Selecting among crystals that contain hafnium by transverse speed of sound

To find a crystal with a transverse speed of sound of 3.3 km/s within 0.1 km/s among 14 crystals that contain hafnium, candidates are calculated one after another with r2SCAN in VASP. Each candidate comes with a known mean atomic mass, listed here.

```
candidate              mean atomic mass (u)
HfTaB2 (P4/mmm)                        95.3
HfCu (CsCl type)                      121.0
BaSrHf2O6 (P4/mmm)                     67.8
Hf3CrN4 (Pm-3m)                        80.4
HfB (rock salt)                        94.7
HfWC (P3m1)                           124.8
Hf3MoC4 (Pm-3m)                        84.9
Cs2HfI6 (Fm-3m)                       134.0
Y2HfB6 (R-3m)                          46.8
HfRu2Sn (Heusler)                     124.8
HfSnO4 (P-42_1m)                       60.2
KHf2BiO6 (P4/mmm)                      70.1
HfNiSn (half-Heusler)                 118.6
HfPN3 (Amm2)                           50.3
```

Earlier results for crystals that contain hafnium show that those with a higher mean atomic mass mostly have a lower transverse speed of sound, and this guides the choice of candidates.

Y2HfB6 comes first and gives 5.3 km/s. A value that is too high calls for a higher mean atomic mass, so HfTaB2, whose mean atomic mass is 95.3 u, is calculated next, giving 3.3 km/s. The search therefore ends here, with this crystal as the one sought.